Cr4AlSnC2 (P-6m2): the biaxial strain in the (0001) plane is sought at which the volume per atom equals 11.47 Å³ within 0.03 Å³. Runs use PBEsol in GPAW. The available settings are limited to -2.4, -1.2, 0 and +1.2 %.

Starting at 0 %, the calculation gives 11.64 Å³.

The last result was too high. Given that stretching a crystal usually gives it more volume, −1.2 % is chosen next. It yields 11.46 Å³. The target was 11.47 Å³. This result is within tolerance, and the search stops here.